The effective hole mass of WMoTe4 (single layer) depends on the biaxial strain in its plane. We look for the biaxial strain in its plane that gives 0.511 mₑ, within 0.005 mₑ. For this we run PBE+rVV10L calculations in VASP. Before these calculations, all structures were relaxed with PBEsol. The runs are limited to -1.2, 0, +1.2 and +2.4 %.

We begin with -1.2 %. This gives 0.583 mₑ. The first run used the setting at one end of the range, and its result was too high. Only settings on one side of it are left. The next run uses 0 %. It gives 0.536 mₑ. A straight line through the last two runs reaches the target at about +0.6 %. The nearest available setting is +1.2 %. It gives 0.514 mₑ. The result agrees with 0.511 mₑ within the tolerance. The search ends after three runs.